One of 10 crystals of space group Pmmm with a formation energy of −1.984 eV/atom, within a tolerance of 0.100 eV/atom, is sought. The candidates are calculated in turn with r2SCAN+rVV10, using the unnamed plane-wave code. From earlier calculations, the mean nearest-neighbour distance is known for each of the candidates. The table below gives these values.

| candidate | mean nearest-neighbour distance (Å) |
|---|---|
| Pb2TeSe | 3.1120 |
| VNi4Mo | 2.4862 |
| ZrHfGe2O8 | 1.9576 |
| ZrHfSn2O8 | 2.0693 |
| CoCuAgSn | 2.6345 |
| Hf3TiN4 | 2.2120 |
| Co2PdRuSi8 | 2.3176 |
| Sc3GaN4 | 2.1918 |
| Pb6Te3SeS2 | 3.0699 |
| NiCu2Pd3Sn2 | 2.6872 |

In earlier results for crystals of space group Pmmm, the formation energy mostly rises with the mean nearest-neighbour distance, a larger mean nearest-neighbour distance going with a higher formation energy. This trend guides the selection. The first candidate is ZrHfGe2O8, for which a formation energy of −2.699 eV/atom is obtained. This result is too low, so a crystal with a larger mean nearest-neighbour distance is taken next: Hf3TiN4, with a mean nearest-neighbour distance of 2.2120 Å. It gives −1.970 eV/atom. This crystal meets the target of −1.984 eV/atom within the tolerance and is thus the one that was sought. The search required two runs.